## Progress on adjusting number of layers to bring the ionisation energy of WTe2 (P6_3/mmc) to a target value

We want to find the number of layers at which the ionisation energy of WTe2 (P6_3/mmc) comes to 4.97 eV, to within 0.01 eV, using vdW-DF2 calculations in SIESTA. The crystal structures were relaxed beforehand with r2SCAN+rVV10, a different method from the one used for these values. Only the settings 1, 2, 3 and 4 layers are available for runs.

The search begins at 4 layers, with a result of 4.90 eV. The first run already used the setting at the end of the range, and its value came out too low. Only settings on one side remain, so the next run used 3 layers, which gave 4.92 eV. Since the last step did not go far enough, the next setting is 2 layers, further in the same direction, with a result of 4.97 eV. This lies close enough to the target value of 4.97 eV, so no further runs are needed.